Calculations with r2SCAN in VASP were used to find, among 8 crystals of space group I4_1/amd, one whose net spin moment per atom is 1.805 μB, within 0.040 μB. One candidate was calculated at a time. The crystal structures had been relaxed with PBEsol before these calculations were made. For each candidate the density of states near the Fermi level was known beforehand from earlier calculations, as shown in the following table.

| candidate | DOS within 0.2 eV of the Fermi level (states/eV per atom) |
|---|---|
| FePt | 0.673 |
| FeB | 0.562 |
| VO2 | 0.548 |
| FeNi | 0.791 |
| LiFeO2 | 0.190 |
| LiFeSe2 | 0.394 |
| FeCo | 0.915 |
| LiFeS2 | 0.410 |

Among crystals of space group I4_1/amd, earlier results indicate that the net spin moment per atom is mostly larger where the density of states near the Fermi level is higher. This served as a guide in the search.

The search was started with FeB, which gave 0.774 μB.

Too low a result was obtained, and the next candidate, FeNi, was picked for its higher density of states near the Fermi level of 0.791 states/eV per atom. Its result is 1.794 μB.

This crystal is therefore the one that was looked for, and the search was ended there.